This section records a search for the biaxial strain in its plane that brings the minimum direct gap of GeS2 (single layer) to 1.57 eV, with a tolerance of 0.01 eV. All runs use PBEsol in VASP 6.6.1. Calculations are available only at the following settings: -0.8, 0, +0.8 and +1.6 %.

The first setting tried is −0.8 %, and the value there is 1.70 eV. The search proceeds to 0 % and obtains 1.66 eV. This follows from the first run, made at the edge of the range, having returned too high a value, which left only one side to explore. A linear estimate from the last two runs puts the target at about +1.80 %. The closest setting available is +1.6 %, and it gives 1.57 eV. As this falls within the tolerance, the search is complete.

All of the runs mentioned so far are collected below, in the sequence in which they were made.

<table>
<tr><th>strain (%)</th><th>minimum direct gap (eV)</th></tr>
<tr><td>−0.8</td><td>1.70</td></tr>
<tr><td>0</td><td>1.66</td></tr>
<tr><td>1.6</td><td>1.57</td></tr>
</table>